Finding the pressure that gives Sn (I4_1/amd) a chosen Fermi velocity

Our question: at what pressure does the Fermi velocity of Sn (I4_1/amd) reach 12.94 ×10⁵ m/s, within 0.02 ×10⁵ m/s? We answer it with PBEsol calculations in Quantum ESPRESSO. We can only run the calculation at a fixed set of settings. These are 0, 1, 2 and 3 GPa.

We start at 2 GPa. The result is 13.25 ×10⁵ m/s.

We are too high, and one point says nothing about the slope. Next we run at 1 GPa, and get 13.10 ×10⁵ m/s.

Fit a straight line to the last two points. The target falls at roughly -0.1 GPa. So we run at 0 GPa, the nearest setting. We get 12.94 ×10⁵ m/s.

That meets the tolerance. No further runs are needed.